# Crystals that contain tellurium screened by formation energy

The aim was to find which of 11 crystals that contain tellurium had a formation energy of -0.3118 eV/atom, within 0.0200 eV/atom. The formation energy was calculated with PBEsol in GPAW, one candidate at a time. The known values of mean atomic mass for the candidates were:

```
candidate           mean atomic mass (u)
Cd3Te2S (P-3m1)                      104
Zn3Cd3TeSe3S2 (Cm)                    80
Tl2NiSnTe4 (I-42m)                   137
AgTe3 (R3m)                          123
Zr2Sn2Te3SeS4 (Pm)                    84
Ge2Bi2Te3Se2 (Cm)                    123
MnNiTe2 (P-3m1)                       92
Hg4Te3Se (P-4m2)                     158
GaTlTeSe (Pm)                        120
CuBiTeSe (R3m)                       120
Ge3PbTe4 (Pm-3m)                     117
```

The choice of candidates followed earlier results for crystals that contain tellurium, in which a higher mean atomic mass mostly came with a higher formation energy. The first candidate was Zn3Cd3TeSe3S2, with a formation energy of -0.5794 eV/atom. Since the value was below the target, the search moved to a higher mean atomic mass with Cd3Te2S, at 104 u, which gave -0.3174 eV/atom. With this result, the crystal that had been sought was found after two runs.